A search among films with (11-20) faces for a crystal with a given minimum direct gap

Which of 11 films with (11-20) faces has a minimum direct gap of 2.54 eV, within 0.10 eV? We calculate the minimum direct gap one candidate at a time with PBEsol in SIESTA.

The table below gives the mean nearest-neighbour distance of each candidate, taken from earlier calculations.

| candidate | crystal structure | film | mean nearest-neighbour distance (Å) |
|---|---|---|---|
| LiInO2(11-20) | R-3m | 7.9 Å | 2.05 |
| NaScTeS(11-20) | R3m | 6.0 Å | 2.63 |
| CsAsF6(11-20) | R-3 | 7.4 Å | 1.95 |
| InAlSb2(11-20) | P3m1 | 4.5 Å | 2.68 |
| InCuSeS(11-20) | P3m1 | 6.0 Å | 2.39 |
| CdHgTeS(11-20) | P3m1 | 6.6 Å | 2.58 |
| TaAgO3(11-20) | R-3c | 5.5 Å | 1.95 |
| Al2O3(11-20) | R-3 | 7.2 Å | 1.81 |
| LiAlO2(11-20) | R-3m | 5.6 Å | 1.87 |
| HgZnTe2(11-20) | P3m1 | 4.5 Å | 2.64 |
| TlSbPBr(11-20) | R3m | 6.0 Å | 2.74 |

For films with (11-20) faces, earlier results indicate that the minimum direct gap is mostly smaller where the mean nearest-neighbour distance is larger, and the search made use of this.

1. For the first candidate, NaScTeS(11-20), the calculation gives 0.91 eV.
2. The result is below the target, so LiInO2(11-20), with a smaller mean nearest-neighbour distance of 2.05 Å, is calculated next and gives 1.48 eV.
3. The value falls short of the target, so the next candidate has a smaller mean nearest-neighbour distance. This is Al2O3(11-20), with 1.81 Å, and it gives 3.47 eV.
4. With the result too high, the search moves to TaAgO3(11-20), whose mean nearest-neighbour distance of 1.95 Å is larger, and obtains 2.54 eV.

That places it within the tolerance, and the search concludes after four runs.